**A target maximum zone-centre phonon frequency without LO shift among crystals that contain tellurium**

Among 11 crystals that contain tellurium, a crystal with a maximum zone-centre phonon frequency without LO shift of 224.70 cm⁻¹ within 6.00 cm⁻¹ is sought. The maximum zone-centre phonon frequency without LO shift is calculated for one candidate at a time, with rVV10 in the unnamed plane-wave code. The table below lists the mean nearest-neighbour distance of each candidate, taken from earlier calculations.

| candidate | mean nearest-neighbour distance (Å) |
|---|---|
| ZrSnTe2S2 (P-6m2) | 2.8341 |
| WTe2 (R3m) | 2.7683 |
| Te2H16C11 (P-1) | 1.2109 |
| GeSb2Te2S2 (R3m) | 2.8489 |
| WMo3Te8 (Imm2) | 2.7655 |
| YGe2SbTe5 (P3m1) | 3.0160 |
| W3Te5Se (Cm) | 2.6841 |
| PtSnTe4 (P-3m1) | 2.9134 |
| Pb2Bi2Te5 (P-3m1) | 3.1305 |
| WMoTe4 (Cmm2) | 2.7640 |
| TiMo3Te8 (P-6m2) | 2.7771 |

Among crystals that contain tellurium, a larger mean nearest-neighbour distance has mostly gone with a lower maximum zone-centre phonon frequency without LO shift in earlier results. The choice of candidate is guided by this.

For Pb2Bi2Te5, the first candidate, a maximum zone-centre phonon frequency without LO shift of 128.88 cm⁻¹ is obtained. As the last value lies below the target, YGe2SbTe5, with a smaller mean nearest-neighbour distance of 3.0160 Å, follows. It yields 179.42 cm⁻¹. With the result too low, PtSnTe4 is calculated next, as its mean nearest-neighbour distance of 2.9134 Å is smaller. The value obtained is 151.46 cm⁻¹. Contrary to the rule of thumb, the value for PtSnTe4 lies further from the target. The mean nearest-neighbour distance is therefore not the only factor, and the search goes on. A smaller mean nearest-neighbour distance is sought because the last value is too low. The candidate GeSb2Te2S2 (2.8489 Å) is taken and gives 223.68 cm⁻¹. The target of 224.70 cm⁻¹ is met, so this is the crystal that was looked for.